I looked for the strain along [110] under uniaxial stress at which the density of LuGa5Co (P4/mmm) comes to 8.402 g/cm³, within 0.006 g/cm³, using r2SCAN in VASP 6.6.1. The setup allows runs at -1.6, -0.8, 0, +0.8 and +1.6 % and at no other settings.

The first setting is 0 %. The result is 8.431 g/cm³.
The value so far is too high. Since stretching a crystal usually lowers its density, the next run was +0.8 %, which gave 8.400 g/cm³.
This meets the target of 8.402 g/cm³ within the tolerance, and the search stops after two runs.
Between the runs, interpolation gives 8.402 g/cm³ at about +0.748 %.